**Thickness of a film with (11-20) faces required for a target mean nearest-neighbour distance in AlBPN (P3m1)**

At which thickness of a film with (11-20) faces does AlBPN (P3m1) have a mean nearest-neighbour distance of 1.690 Å, within 0.002 Å? This is determined with PBE calculations in VASP 6.6.1. Only the following settings are available for runs: 4.8, 6.3, 7.9 and 9.5 Å.

A first calculation at 7.9 Å yields 1.714 Å. Above target, direction unknown. Next run at 9.5 Å: 1.722 Å. Reversing direction to 6.3 Å gives 1.699 Å. The trend is correct but the target is not reached. At 4.8 Å: 1.689 Å. That meets the target within the tolerance. The search stops here after four runs.